At which biaxial strain in the (001) plane does the volume per atom of NiCu9Pt2 (Cmmm) reach 12.235 Å³, within 0.008 Å³? Calculations with r2SCAN in the unnamed code answer this. We are restricted to runs at 0, +1.5, +3 and +4.5 %.

The first run, at 0 %, gives 12.073 Å³.
The value so far is too low. Since stretching a crystal usually gives it more volume, the next setting to try is +1.5 %, which gives 12.142 Å³.
A linear estimate based on the last two runs gives about +3.5 %. Running at the nearest setting, +3 %, yields 12.204 Å³.
The direction was right, the step too short. A run at +4.5 %, further in the same direction, gives 12.240 Å³.
This meets the target of 12.235 Å³ within the tolerance, and the search ends.